The question for Na2S (antifluorite) is at which biaxial strain in the (001) plane its phonon-limited electron mobility at 300 K in the strained plane reaches 78 cm²/(V s), within 1 cm²/(V s). We answer it with PBEsol calculations in Quantum ESPRESSO. Mobilities combine HSE06 bands (VASP) with GGA electron–phonon couplings (Quantum ESPRESSO). The choice is restricted to the settings we can actually run, which are -2, -1, 0, +1 and +2 %.

First up is 0 %, giving 86 cm²/(V s). That is too high, and one run does not show which way to move, so the second run goes at +1 %. It gives 82 cm²/(V s). From the last two runs, a linear estimate lands at about +2.0 %. The closest setting we can use is +2 %. Result: 78 cm²/(V s). That is inside the tolerance, so the search stops here after three runs.